### A worked search through films that contain carbon for a given electron affinity

Here it is shown how one of 13 films that contain carbon can be found with an electron affinity within 0.20 eV of 3.59 eV. Each calculation is made with r2SCAN in VASP 6.6.1 and covers a single candidate. The crystal structures used here had been relaxed beforehand with a different method, PBE. The band gap of each candidate is known from earlier calculations and is listed in the following table.

| candidate | crystal structure | film | band gap (eV) |
|---|---|---|---|
| Si3GeC2(100) | Imm2 | 6.5 Å | 0.50 |
| Rb2PdC2(11-20) | P-3m1 | 10.9 Å | 1.31 |
| BaMgC2O6(11-20) | R-3m | 7.6 Å | 4.37 |
| SiGe2Sn3C6(010) | Cm | 15.3 Å | 0.64 |
| Al2CS(11-20) | R3m | 6.9 Å | 1.42 |
| Y3C2I(11-20) | P-3m1 | 7.5 Å | 0.72 |
| HfTiC2(10-10) | R-3m | 3.7 Å | 0.59 |
| SnC(110) | zinc blende | 9.0 Å, H-capped | 1.95 |
| Li2CO3(001) | C2/c | 8.7 Å | 5.80 |
| Al4C3(11-20) | R-3m | 8.4 Å | 1.20 |
| Si2Ge2SnC(010) | Cm | 3.7 Å | 0.93 |
| Si2C(100) | Imm2 | 9.7 Å | 0.66 |
| SiC(10-10) | wurtzite | 16.1 Å, H-capped | 2.94 |

In earlier results for films that contain carbon, crystals with a larger band gap mostly showed a smaller electron affinity. Candidates are therefore picked with this trend in mind. First, Si2Ge2SnC(010) is calculated, and a value of 4.09 eV is found. The value is too high. The next candidate is therefore Al2CS(11-20), whose band gap of 1.42 eV is larger, and 3.56 eV is found for it. This result lies within the tolerance, and the search among the crystals is stopped here after two runs.